Goal: the pressure at which the volume per atom of Fe5Ni2Pt3 (P4/mmm) reaches 12.41 Å³, within 0.03 Å³. Calculations use PBEsol in VASP. The choice is limited to 0, 2.5, 5 and 10 GPa. Runs at other settings are not possible.

At 10 GPa, the first calculation gives 11.92 Å³.
Pressure lowers the volume per atom. The value so far is too low. So 2.5 GPa is tried next. It gives 12.28 Å³.
A straight line through the last two runs reaches the target at about −0.2 GPa. The nearest available setting is 0 GPa. It gives 12.42 Å³.
The target was 12.41 Å³. This result is within the tolerance. No further runs are needed.